# Tuning the density of GaCuS2 (I-42d) by varying the biaxial strain in the (100) plane

To find the biaxial strain in the (100) plane at which GaCuS2 (I-42d) has a density of 4.366 g/cm³ (within 0.006 g/cm³), I ran PBEsol calculations in GPAW 26.7.0. Only -1.2, 0, +1.2 and +2.4 % are available as settings for the runs.

The first run is at +2.4 % and gives 4.333 g/cm³. So far the value is too low. The next setting follows from the fact that stretching a crystal usually lowers its density, which points to 0 %. Its result is 4.407 g/cm³.

A linear estimate from the last two points puts the target near +1.3 %. The closest setting that can be run is +1.2 %, and it gives 4.369 g/cm³. This is close enough to 4.366 g/cm³, and the search ends after three runs.

Below is each run in turn, in the same order as in the text above.

| strain (%) | density (g/cm³) |
|---|---|
| 2.4 | 4.333 |
| 0 | 4.407 |
| 1.2 | 4.369 |